# PtSe2 (CdI2 type): the strain along [11-20] under uniaxial stress needed for a wanted Fermi velocity

Using r2SCAN+rVV10 in VASP, I look for the strain along [11-20] under uniaxial stress at which PtSe2 (CdI2 type) reaches a Fermi velocity of 3.441 ×10⁵ m/s, within 0.008 ×10⁵ m/s. I used structures that had already been relaxed with r2SCAN+D3(BJ). Runs are available at -0.5, 0, +0.5 and +1 % and at no other settings.

Starting at 0 %, I get 3.467 ×10⁵ m/s. That is too high, and one run does not show which way to go, so I try +0.5 %. It gives 3.521 ×10⁵ m/s. Wrong direction. I switch to −0.5 % on the other side and get 3.425 ×10⁵ m/s. The search ends without a match. Results for −0.5 % and 0 %, adjacent settings, fall on either side of 3.441 ×10⁵ m/s, and both are outside the tolerance. −0.5 % comes closest at 3.425 ×10⁵ m/s. Interpolating linearly between them, I estimate the target setting at about −0.31 %.